The aim of this search is the biaxial strain in the (010) plane that brings the strain normal to the plane of ZrSnSe2S2 (Cm) to 2.119 % within 0.200 %. All runs use r2SCAN in VASP. I can only run calculations at the following settings: -3, -1.5, +1.5 and +3 %.

I started at -1.5 %, which gives 0.927 %. The value so far was too low. Since a crystal that is stretched in a plane usually gets thinner across it, I moved to -3 %, on the side this points to, and obtained 2.044 %. With that, the target of 2.119 % is met within the tolerance, after two runs in total.